Question: which of 10 crystals that contain tin has an effective electron mass of 4.27 mₑ, within 0.05 mₑ? The effective electron mass is calculated with r2SCAN+rVV10 in VASP 6.6.1, one candidate at a time. Structures were relaxed with r2SCAN before these calculations. Known minimum direct gap, taken from earlier calculations, per candidate:

| candidate | structure | minimum direct gap (eV) |
|---|---|---|
| CsLaSn2O6 | P4/mmm | 1.982 |
| SnC | P6_3mc | 1.019 |
| WSnO4 | P2_13 | 3.825 |
| Sr3ZrSn2O9 | Cmmm | 3.732 |
| WSnO5 | I4mm | 2.824 |
| Ca2SnPbO6 | Fm-3m | 0.832 |
| MgSnO3 | R32 | 3.059 |
| ZrSnPb2O6 | P4/mmm | 2.884 |
| SnSiO4 | R-3m | 3.507 |
| Sn2SeO3 | R-3m | 2.121 |

In earlier data on crystals that contain tin, candidates whose minimum direct gap is larger mostly also have an effective electron mass that is larger. The next pick relies on this.

1. Run 1 is MgSnO3. Its effective electron mass comes out as 0.29 mₑ.
2. The result is below the target. WSnO4 has a larger minimum direct gap (3.825 eV) and is tried next. It gives 4.29 mₑ.

This is the crystal searched for. The search ends.